Which biaxial strain in the (100) plane brings the effective hole mass of Ta2O5 (Cmmm) to 2.144 mₑ, within 0.006 mₑ? Calculations with r2SCAN+rVV10, done in VASP 6.6.1, settle this. Runs are possible only at -0.5, 0, +0.5 and +1 %.

First run at 0 %. Result: 2.092 mₑ.

This is too low. The direction is not yet known, so a second run is made at +0.5 %. It gives 2.125 mₑ.

The last two runs define a straight line. It meets the target near +0.79 %. The closest setting is +1 %, which gives 2.155 mₑ.

No setting meets the tolerance. The neighbouring settings +0.5 % and +1 % give results on either side of 2.144 mₑ. Neither is close enough. The closest is +1 %, with 2.155 mₑ. A straight line between the two results reaches 2.144 mₑ at about +0.82 %.

The runs are collected in the table below. The order is that of execution.

| strain (%) | hole mass (mₑ) |
|---|---|
| 0 | 2.092 |
| 0.5 | 2.125 |
| 1 | 2.155 |